**Finding the pressure that gives WMo6C7 (P-6m2) a desired lattice parameter a**

For WMo6C7 (P-6m2), the pressure is sought at which its lattice parameter a comes to 2.9134 Å, within 0.0009 Å, by means of PBE calculations performed with SIESTA. Calculations are available only at 0, 2, 4 and 6 GPa, so the answer can be given only in terms of these settings.

The first setting tried is 6 GPa, which gives 2.9022 Å.

It is established that pressure usually shortens the lattice parameters. As the value found up to this point is too low, the search continued at 4 GPa, where the calculation gave 2.9077 Å.

A straight line through the last two runs reaches the target at about 1.9 GPa. The nearest available setting is 2 GPa, which gives 2.9136 Å.

The result is thus within the tolerance, which concludes the search after three runs.

For reference, the table that follows lists every run discussed so far, arranged in the sequence in which it was performed.

| pressure (GPa) | a (Å) |
|---|---|
| 6 | 2.9022 |
| 4 | 2.9077 |
| 2 | 2.9136 |